The question for VSeS (single layer) is this: at which share of V replaced by Nb does its maximum atomic spin moment come to 0.927 μB, within 0.030 μB? Calculations with PBE in GPAW will tell us. We should keep in mind that runs are possible only at 0, 25, 50 and 75 %.

At 50 %, the first calculation gives a value of 1.112 μB. Since the result is too high and one point does not reveal the direction, we try 75 % next and obtain 1.303 μB. If we draw a straight line through the last two results, it meets the target at roughly 26 %. We therefore run at 25 %, the closest setting available, and obtain 0.913 μB. The result therefore lies close enough to the target of 0.927 μB, and we stop after three runs.